The question is which pressure brings the lattice parameter c of Si2GeSnO8 (Pm) to 8.8856 Å, within 0.0050 Å. Each run uses PBE in VASP 6.6.1. Available settings for runs: 0, 2.5, 5 and 7.5 GPa, and none in between.

Starting at 0 GPa gives 8.9840 Å.

Because pressure usually shortens the lattice parameters, a value that is too high points to 5 GPa. That setting gives 8.9162 Å.

On a straight line through the last two points, the target lies at about 7.3 GPa. A run at the nearest setting, 7.5 GPa, gives 8.8876 Å.

That meets the target of 8.8856 Å within tolerance. The search stops here, after three runs.